Calculations with r2SCAN+rVV10 in VASP are made one candidate at a time to find which of 11 crystals of four elements has a minimum direct gap of 1.761 eV, within 0.100 eV. For each candidate, the volume per atom from previous calculations is given in the table below.

```
candidate    structure  volume per atom (Å³)
RbMgBO3       P6_3/mmc                11.485
GeSb2Te2Se2        R3m                28.508
Al2GaAsP2         P3m1                21.064
NaLaSn2O6       P4/mmm                13.101
ZrTiPb2O6       P4/mmm                13.271
BaSrTi2O6       P4/mmm                12.293
Na2TaNbO6           C2                13.208
LuYGaN3           Imm2                12.507
Al4TeSe2S         P3m1                25.625
TiSnPb2O6       P4/mmm                12.709
AlB2PN2             Cm                13.332
```

In earlier results for crystals of four elements, the minimum direct gap is mostly smaller when the volume per atom is larger. This relation is used to select the next candidate.

The calculation for TiSnPb2O6, chosen first, gives a minimum direct gap of 2.166 eV.

The value lies above the target, so AlB2PN2, whose volume per atom is larger at 13.332 Å³, is calculated next. It gives 1.938 eV.

With the result too high, the search turns to a larger volume per atom. Al2GaAsP2, with 21.064 Å³, gives 2.055 eV.

For Al2GaAsP2, the result departed from the target, in contrast to the expected trend. This shows that the volume per atom alone does not decide the result. The search continues. Since the value exceeds the target, a crystal with a larger volume per atom is chosen next. This is Al4TeSe2S, at 25.625 Å³, which gives 1.815 eV.

This crystal therefore meets the criterion, and the search stops after four runs.